Using PET-OMat-S in UPET 0.3.1, we look for the share of Bi replaced by Sb that brings the lattice parameter c of SrHfBi6 (P4/mmm) to 8.1753 Å, within 0.0100 Å. The set of allowed settings is limited to 0, 33.3, 66.7, 83.3 and 100 %.

The search begins with a run at 66.7 %, which gives 8.2101 Å. The value is above the target. With only one run, the direction is not yet known, so we try 100 % next, which gives 8.1378 Å. Following a straight line through the last two points, the target should lie near 83 %. So the next run is at 83.3 %, the closest setting, and gives 8.1756 Å. This is within the tolerance, so the search ends after three runs.